The question in this section is which of 13 crystals of space group P4/nbm has a band gap of 4.040 eV, to within 0.200 eV. The band gap was calculated one candidate at a time with PBEsol in VASP.

The mean nearest-neighbour distance of each candidate is already known from earlier calculations and is listed in the table below.

| candidate | mean nearest-neighbour distance (Å) |
|---|---|
| ZrHfS4 | 2.4932 |
| NiBi4 | 2.8342 |
| YNbO4 | 1.9597 |
| YTaO4 | 1.9707 |
| ZrTiO4 | 1.9180 |
| Na2SrV4O12 | 1.8099 |
| LaGa6 | 2.5810 |
| MnFeB | 2.0976 |
| HfSiO4 | 1.7564 |
| Cd4Pt | 2.7349 |
| LaIn6 | 2.9247 |
| LaAl2BiO6 | 2.0130 |
| HfSnO4 | 2.0341 |

In earlier results for crystals of space group P4/nbm, the mean nearest-neighbour distance and the band gap mostly move in opposite directions, with a larger mean nearest-neighbour distance going with a smaller band gap, and this guided the choice.

The calculation for HfSnO4, the first candidate, gives 2.927 eV.

The result falls short of the target, so HfSiO4 was chosen for its smaller mean nearest-neighbour distance (1.7564 Å). It gives 4.000 eV.

As this falls within the tolerance, this crystal is the one sought, and no further crystals were examined.